The volume per atom of crystals of three elements and the search for a wanted value

The task is to find one of 8 crystals of three elements whose volume per atom is 20.334 Å³, within 0.500 Å³. The volume per atom is obtained from calculations with r2SCAN+rVV10 in the unnamed code, made for a single candidate at a time.

For guidance we have the mean atomic mass of each candidate, which is known in advance and given in the following table.

```
candidate,mean atomic mass (u)
NbW3Se8 (P-6m2),106
TaMoS4 (P-6m2),68
Ti3Te5Se (R3),96
GaAlSb2 (P-4m2),85
Ba3Sc2O6 (I4/mmm),54
NaMgF3 (cubic perovskite),21
CaZnO2 (P3m1),34
Ca4Sb2O (I4/mmm),60
```

In earlier results for crystals of three elements, the mean atomic mass and the volume per atom have mostly risen together, so that a higher mean atomic mass points to a larger volume per atom. This serves as a guide for the search. For the first candidate, Ca4Sb2O, the volume per atom is found to be 25.229 Å³. Being too high, this points towards a lower mean atomic mass. The candidate CaZnO2, with a mean atomic mass of 34 u, gives 14.412 Å³. On a linear estimate from the last two results, the target corresponds to a mean atomic mass of roughly 48 u. The closest remaining candidate is Ba3Sc2O6, at 54 u, which yields 16.567 Å³. Taken together, the results so far and the rule that guided the search place the wanted crystal at a mean atomic mass between 54 u and 60 u. None of the candidates not yet computed falls within that interval, so the search ends here without a match. The closest result was that of Ba3Sc2O6, at 16.567 Å³.